The question here is at which biaxial strain in the (001) plane the Drude plasma energy of Ta (bcc) reaches 8.761 eV, within 0.008 eV. Calculations with PBE in VASP are used to answer it. Calculations can be run only at the following settings: -1, -0.5, 0, +0.5 and +1 %.

At 0 %, the first calculation gives 8.725 eV.

This is too low, and one run alone does not show which way to go, so a second run is made at -0.5 %. It gives 8.761 eV.

This is within the tolerance, so the search ends here after two runs.